The task: among 12 films with (110) faces, find one with an ionisation energy of 4.4 eV, within 0.1 eV. Each candidate is calculated in turn with PBE in GPAW 26.7.0. We start from earlier calculations. They give the following band gap for the candidates.

| candidate | crystal structure | film | band gap (eV) |
|---|---|---|---|
| LiGaS2(110) | I-42d | 10.0 Å | 2.73 |
| TiO2(110) | I4_1/amd | 4.0 Å | 1.85 |
| CuInS2(110) | I-42d | 7.9 Å | 0.68 |
| RuOsAs4(110) | P2/m | 5.3 Å | 0.16 |
| LiBiI4(110) | Imma | 12.5 Å | 1.93 |
| GaSb(110) | zinc blende | 17.6 Å | 0.40 |
| ZrGeTe4(110) | Cmc2_1 | 11.5 Å | 0.48 |
| CuCl(110) | zinc blende | 5.7 Å | 1.53 |
| SiC(110) | zinc blende | 9.3 Å, H-capped | 2.02 |
| SnSiO4(110) | C222_1 | 5.3 Å | 2.61 |
| Ge2N2O(110) | Imm2 | 8.8 Å | 1.70 |
| BaSrCl4(110) | – | 10 Å, Sr at the surface | 4.56 |

The choice is guided by earlier results. In films with (110) faces, a larger band gap mostly comes with a higher ionisation energy.

1. For SiC(110), the first candidate, the calculation gives 5.1 eV.
2. That is too high. So a crystal with a smaller band gap comes next: Ge2N2O(110), whose band gap is 1.70 eV. It gives 6.8 eV.
3. The result for Ge2N2O(110) moved away from the target. The rule of thumb failed here. Band gap is not all that counts. The search goes on. We need a lower value, so we choose RuOsAs4(110), with a smaller band gap of 0.16 eV. Its result is 4.5 eV.

Close enough. This is the crystal with a result near 4.4 eV, and no more candidates are needed.